## Screening crystals that contain nitrogen by longitudinal speed of sound

Calculations with PET-OMat-S, run in UPET 0.3.1, are used here to find which of 14 crystals that contain nitrogen has a longitudinal speed of sound of 6.257 km/s, within a tolerance of 0.100 km/s, testing one candidate at a time.

To guide the choice, the table below gives the mean atomic mass of each candidate, which is known in advance.

```
candidate            mean atomic mass (u)
WPN (P3m1)                             76
Mg3ZnC4N8 (C2)                         19
Hf8Al4CN3 (P-3m1)                      99
Ta2Nb2CrWN6 (P-6)                      72
Al5As2N3 (I-4m2)                       33
YZn2InSi2N6 (P1)                       40
ZrHfNb2N4 (Pmm2)                       64
Ta2Nb3WC3N3 (P31m)                     75
Ge2SnN4 (Cc)                           46
Sc2AlN3 (I4/mmm)                       26
Ta5NbC3N3 (Imm2)                       90
Al4InN5 (R-3m)                         29
Ti3CrCN3 (Pm)                          31
AlGaIn10N12 (I-42m)                    59
```

Earlier results for crystals that contain nitrogen show that those with a higher mean atomic mass mostly have a lower longitudinal speed of sound. This trend guides the choice among the candidates.

1. First in line is Al5As2N3, with a result of 7.089 km/s.
2. Too high, so we move to a higher mean atomic mass. The choice is Ge2SnN4, whose mean atomic mass is 46 u, and its result is 6.428 km/s.
3. The last result lies above the target, which calls for a higher mean atomic mass. The candidate ZrHfNb2N4, at 64 u, yields 7.118 km/s.
4. With ZrHfNb2N4, the value went the wrong way despite the rule of thumb. Clearly the mean atomic mass is not the only factor, and the search continues. To bring the value down toward the target, we take Ta2Nb3WC3N3, with a higher mean atomic mass of 75 u. Its result is 6.750 km/s.
5. A straight line through the last two results puts the target at a mean atomic mass of about 90 u. Of the candidates left, Ta5NbC3N3 comes nearest (90 u), and it gives 6.318 km/s.

That result lies within the tolerance, which makes this crystal the one being sought. The search ends after five runs.